Selection of a crystal with a given transverse speed of sound from crystals of three elements

For 12 crystals of three elements, the transverse speed of sound is computed one by one with MACE-MPA-0 using MACE, until a value of 2.77 km/s within 0.10 km/s is found. Known values of the mean atomic mass are given for all candidates in the following table.

```
candidate  structure  mean atomic mass (u)
Ti2NbN3        P-3m1                  38.4
GaFeCo2      Heusler                  60.9
Ni3Au2Sb2         Cm                 116.2
Zn2TeSe        P-6m2                  84.3
FeCo2Pt         Pmmm                  92.2
FeTeSe        Pmn2_1                  87.5
AuSbTe2          R3m                 143.5
Fe3Co2Pt      P4/mmm                  80.1
MnCoPd2         Pmmm                  81.7
Sc2TeO2       I4/mmm                  49.9
Rb4VS4         P-43m                  57.9
CaMgS2          R-3m                  32.1
```

Earlier results for crystals of three elements show that a higher mean atomic mass mostly goes with a lower transverse speed of sound. This is used to guide the choice of candidates.

1. A first calculation is made for CaMgS2, giving 4.02 km/s.
2. As the value lies above the target, Rb4VS4 is selected, having a higher mean atomic mass of 57.9 u. It gives 1.21 km/s.
3. A straight line through the last two results puts the target at a mean atomic mass of about 43.6 u. Of the candidates left, Ti2NbN3 comes nearest, at 38.4 u. It gives 4.74 km/s.
4. A straight line through the last two results puts the target at a mean atomic mass of about 49.3 u. Of the remaining candidates, Sc2TeO2 comes nearest (49.9 u) and gives 2.74 km/s.

The crystal looked for is thus identified, its result matching the target of 2.77 km/s.